I want the share of Ge replaced by Sn at which the lattice parameter c of Si11Ge3C2 (Cm) reaches 6.663 Å, within 0.010 Å. I calculate it with PBE in SIESTA 5.4.2. Only 0, 33.3, 66.7 and 100 % can be computed, so I stay with those.

First run, at 100 %: 6.743 Å.

I started at one end of the available settings and the value was too high. Every remaining setting lies on one side. With 66.7 % the value is 6.657 Å.

This is close enough to 6.663 Å. The search ends after two runs.